At which strain along [1-100] under uniaxial stress does the uniaxial stress of Te (P3_221) come to −0.13 GPa, within 0.03 GPa? We run PBE+D3(BJ) calculations in the unnamed plane-wave code to find out. We restrict the search to -1, -0.5, +0.5 and +1 %, since the setup allows runs at these settings only.

At +0.5 %, the first calculation yields 0.14 GPa. The last run leaves the value too high. It is known that more stretching needs more tensile stress. Accordingly, the next run takes −1 %, giving −0.31 GPa.

By a linear estimate, the target lies at about −0.40 %. The run at −0.5 %, the nearest available setting, gives −0.15 GPa. That meets the tolerance, and the search for −0.13 GPa ends here.